This section asks what biaxial strain in the (0001) plane brings the density of TaNb4P5 (P-6m2) to 7.384 g/cm³. A tolerance of 0.020 g/cm³ applies, and the calculations use PBEsol in VASP 6.6.1. The accessible settings are limited to -2, -1, 0, +1 and +2 %.

The first setting tried is −2 %. It gives 7.748 g/cm³. Because stretching a crystal usually lowers its density, the search can respond to a value that is too high in a definite way. It continues with −1 %. That run gives 7.657 g/cm³.

A straight line through the last two runs reaches the target at about +2.0 %. The nearest available setting is +2 %, which gives 7.382 g/cm³. The target of 7.384 g/cm³ is thus met within the tolerance. The search ends after three runs.